# Picking one of the crystals that contain oxygen by its effective hole mass

The task is to find a crystal with an effective hole mass of 2.577 mₑ among 10 crystals that contain oxygen. A result within 0.070 mₑ counts. We run r2SCAN+D4 in the unnamed code, one candidate at a time. Before we start, here is the band gap of each candidate, taken from earlier calculations.

```
candidate    structure  band gap (eV)
Zn2AlAgO4        I-42m          0.781
SrZn2O3           Immm          1.896
Cu8SeO3          F-43m          1.001
Na2TlAgO2         I4mm          0.814
Zn2AlAgS2O2       Fmm2          0.631
Sr3Al2O6        I4/mmm          2.669
Ba4Cu2Se3O3         Cm          0.372
SrCd2O3           Immm          0.536
BaSrO4            Cmmm          3.071
AlGaO3             R32          5.047
```

Among crystals that contain oxygen, a larger band gap mostly goes with a larger effective hole mass. This guides our choice. We begin with Na2TlAgO2. Its calculated effective hole mass is 0.493 mₑ. With the result below the target, the search moved to BaSrO4, whose band gap is larger at 3.071 eV, and obtained 2.626 mₑ. That is our crystal. In total we made two runs.